### Search among crystals that contain barium for a specified maximum zone-centre phonon frequency without LO shift

This search concerns 12 crystals that contain barium, of which one with a maximum zone-centre phonon frequency without LO shift within 30.0 cm⁻¹ of 147.5 cm⁻¹ is to be found. Each candidate is evaluated separately in SIESTA with WC.

For each candidate, the bulk modulus has been obtained in earlier calculations. These values are listed here.

```
candidate   structure  bulk modulus (GPa)
BaCa2PbSe      P4/mmm               33.31
BaTi2SnO6        Amm2               93.66
BaSrHf2O6       Fm-3m              175.84
BaIn3      Cu3Au type               33.42
BaCa2PbS       P4/mmm               36.86
Ba2ZrPbO6      P4/mmm              137.85
BaLi2O2      I4_1/amd               65.20
BaSrPb2O6       Fm-3m              111.23
BaAu2Se2       I4/mmm               67.70
BaAu2O2      I4_1/amd               75.40
BaLi2Se2       I4/mmm               42.11
Ba2TiPbO6       Fm-3m              150.05
```

The choice of candidates is guided by earlier results for crystals that contain barium, in which a higher bulk modulus mostly goes with a higher maximum zone-centre phonon frequency without LO shift.

1. BaTi2SnO6 was calculated first and yielded 796.6 cm⁻¹.
2. Since the value was above the target, BaIn3 was tried next, with a lower bulk modulus of 33.42 GPa. The result was 120.7 cm⁻¹.

The result lies within the tolerance, and the crystal is taken as the one that was looked for.